**Finding the pressure at which Al4In2Sb3N3 (P3m1) reaches a target density**

The aim of this numerical experiment is to find the pressure at which the density of Al4In2Sb3N3 (P3m1) reaches 5.828 g/cm³, within 0.020 g/cm³, using r2SCAN+rVV10 calculations in the unnamed code. Runs are available at 0, 2, 4 and 6 GPa and at no other setting.

The search opens with a run at 0 GPa, which gives 5.545 g/cm³. As the current result is too low and pressure raises the density, the search continues on the side this indicates, with 2 GPa. That run gives 5.692 g/cm³. A straight line through the last two runs reaches the target at about 3.9 GPa. The nearest available setting is 4 GPa, and there the calculation gives 5.820 g/cm³. With this value inside the tolerance, the search is complete after three runs.